Question: at which pressure does the mean nearest-neighbour distance of MgTiO3 (I4/mcm) reach 1.9880 Å, within 0.0009 Å? Calculations with MACE-MPA-0 in MACE 0.3.16 answer it. The accessible settings are limited to 0, 2, 4 and 6 GPa.

A first run at 2 GPa yields 1.9939 Å. 6 GPa is chosen next, because the value is too high and pressure usually brings the atoms closer together. It gives 1.9822 Å. The last two runs give a linear estimate of about 4.0 GPa. At 4 GPa, the nearest available setting, the result is 1.9879 Å. That is within the tolerance. The search stops here, after three runs.